From 11 crystals that contain chlorine, a crystal with a band gap of 3.50 eV, within 0.10 eV, was sought. Each candidate was calculated individually with HSE06@PBE in GPAW. The geometries used here were taken from earlier relaxations with PBE+D3(BJ). The mean atomic mass was already known for every candidate and is listed below.

| candidate | mean atomic mass (u) |
|---|---|
| BeCl2 (Ibam) | 26.64 |
| TaBiCl8 (P2) | 67.35 |
| Bi4SeS3Cl4 (Pm) | 96.07 |
| SiPbCl6 (P312) | 56.00 |
| BaCl2 (CdI2 type) | 69.41 |
| Cd2Bi2BrClO4 (Pm) | 82.21 |
| BeBrCl (Ima2) | 41.46 |
| BeBrCl (Pban) | 41.46 |
| MgHgCl4 (P-4m2) | 61.12 |
| Cs2CaH2Cl2 (P4/mmm) | 54.12 |
| Rb2CaH2Cl2 (P4/mmm) | 40.56 |

Among crystals that contain chlorine, earlier results showed that the band gap was mostly smaller where the mean atomic mass was higher, and candidates were chosen accordingly.

A first calculation for SiPbCl6 yielded a band gap of 4.51 eV. The next candidate, TaBiCl8, was chosen for its higher mean atomic mass of 67.35 u, because the previous value was too high. It gave 3.47 eV. This crystal met the requirement, and the search ended after two runs.